**Selecting from crystals that contain selenium by band gap**

This section searches 8 crystals that contain selenium for one with a band gap of 1.090 eV, within 0.070 eV, calculating one candidate at a time with r2SCANh in VASP 6.6.1. All calculations use structures relaxed beforehand with PBE.

Known values of mean atomic mass for all candidates:

\begin{tabular}{lrr}
\hline
candidate & structure & mean atomic mass (u) \\
\hline
ZnCdSeS & Pmm2 & 72 \\
Y4Sb2Se3 & P-43m & 93 \\
Zn2Cd2Te3Se & R3m & 102 \\
ZrTiSe4 & P2\_1 & 76 \\
Hg4Te3Se & R3m & 158 \\
Cd4Te3Se & R3m & 114 \\
Cd4SeS3 & Amm2 & 78 \\
CdHg4Se5 & I-4m2 & 131 \\
\hline
\end{tabular}

In earlier results for crystals that contain selenium, those with a higher mean atomic mass were mostly the ones with a smaller band gap. This is used to pick the next candidate.

1. The search begins with Zn2Cd2Te3Se, which gives 1.402 eV.
2. With the value above the target, Cd4Te3Se is tried next for its higher mean atomic mass of 114 u. The result is 1.202 eV.
3. Next is CdHg4Se5, with a mean atomic mass of 131 u, closest among the remaining candidates to the estimate of 121 u from a straight line through the last two results. It gives 0.160 eV.

For a target of 1.090 eV, the expected mean atomic mass range is 114 u to 131 u, given the results so far and the rule that steered the search. Among the candidates not yet tried, none lies in it. The closest computed value is 1.202 eV, belonging to Cd4Te3Se.